The biaxial strain in the (010) plane at which AlIn2AsN2 (Pm) has an in-plane stress of 1.10 GPa (tolerance 0.30 GPa) is determined from a series of PBEsol calculations with the unnamed code. Calculations are available only at -1.6, -0.8, +0.8 and +1.6 %.

An initial calculation at -1.6 % gives -3.12 GPa. The result is too low. The next setting, +0.8 %, was taken on the side indicated by the fact that more stretching needs more tensile stress. It gave 1.30 GPa. This satisfies the tolerance for the target value 1.10 GPa, and the search ends after two runs.